This experiment determines, with r2SCAN in VASP 6.6.1, the biaxial strain in the (100) plane at which HfSiSe (P4/nmm) has a mean nearest-neighbour distance within 0.0010 Å of 2.6729 Å. The available settings are limited to -1, 0, +1 and +2 %, and each run uses one of these.

Starting at 0 %, the calculation yields 2.6793 Å. At this stage the result is too high, and stretching a crystal usually moves its atoms apart. Setting −1 % is therefore run next. It gives 2.6725 Å. This meets the target of 2.6729 Å within the tolerance, and the search stops here.